The goal is the biaxial strain in the (0001) plane at which Ge3N4 (P6_3/m) has a volume per atom of 11.932 Å³, to within 0.030 Å³. Each run uses PET-OMAD-S in UPET. Calculations can be done for -3.6, -2.4, -1.2 and 0 % and for no other setting.

At 0 %, the result is 12.367 Å³.

The result is too high, and stretching a crystal usually gives it more volume. So −2.4 % is the next setting. It yields 11.929 Å³. The target is 11.932 Å³, and this result lies within the tolerance. We stop here.